The aim was an in-plane stress of 5.9 GPa for BaSrTi2O6 (R3m), within 0.7 GPa, by adjusting the biaxial strain in the (0001) plane. All runs were PBEsol+SOC calculations in the unnamed plane-wave code. Bear in mind that the only settings available for runs are -2, -1, +1 and +2 %.

A first calculation at +1 % came out at 3.3 GPa. So far the value had come out too low. As more stretching needs more tensile stress, the sensible next step was +2 %, and that run gave 6.3 GPa. That falls within the tolerance, so no further runs were needed. Interpolating between the runs, exactly 5.9 GPa would be reached at about +1.87 %.